The task is to find which of 11 crystals that contain platinum has a density of 16.427 g/cm³, within 0.400 g/cm³. The density is calculated for one candidate at a time, with PBEsol in GPAW.

The mean atomic mass is already known for every candidate and is listed below:

| candidate | structure | mean atomic mass (u) |
|---|---|---|
| TiAlCuPt | F-43m | 83.4 |
| MnCo2Ni2Pt3 | P4mm | 109.4 |
| MnFePt6 | P4/mmm | 160.2 |
| Al6Co2NiPtRh2 | Imm2 | 61.6 |
| MgPt | R-3m | 109.7 |
| PtTe | rock salt | 161.3 |
| Pt2Rh | CdI2 type | 164.4 |
| Pt3Rh | P4/mmm | 172.0 |
| Fe2Ni2PdPt3 | Pmmm | 115.1 |
| NiPt | CsCl type | 126.9 |
| Ni2PdPtSi2Ge2 | Pm | 77.5 |

Among crystals that contain platinum, a higher mean atomic mass has mostly gone together with a higher density in earlier results. This trend, which we apply only within crystals that contain platinum, guides our choice.

For the first candidate, MnFePt6, the calculation gives 18.344 g/cm³. Since the result is above the target, we turn to a crystal with a lower mean atomic mass, namely Fe2Ni2PdPt3 (115.1 u). It gives 14.490 g/cm³. A straight line through the last two results puts the target at a mean atomic mass of about 137.8 u. Of the candidates left, NiPt comes nearest with 126.9 u, and it gives 16.501 g/cm³. We have therefore found the crystal in question and can stop here.